For MgSe (wurtzite), the band gap should reach 2.538 eV, within 0.020 eV. The task is to find the thickness of a film with (10-10) faces at which this happens. Each run is a PBEsol calculation in VASP. The calculations can only be done at 3.7, 7.3, 11 and 14.6 Å.

At 11 Å, the first run gives 2.589 eV. The first result is too high. It is not yet clear which way to go. To find out, a run at 14.6 Å follows. It gives 2.535 eV. This value is close enough to 2.538 eV. No further runs are needed.